For YNi5 (P6/mmm), which share of Ni replaced by Pt gives a lattice parameter c of 4.4295 Å, within 0.0300 Å? Each run is a PBEsol calculation in GPAW. Only the following settings are available: 0, 60, 80 and 100 %.

First run: 60 %, giving 4.2400 Å. Too low. A single run cannot tell which way to go. The next run is at 0 %: 3.9016 Å. From the last two runs, a straight line puts the target at about 94 %. At 100 % the value is 4.4148 Å. The tolerance is met. The search stops here.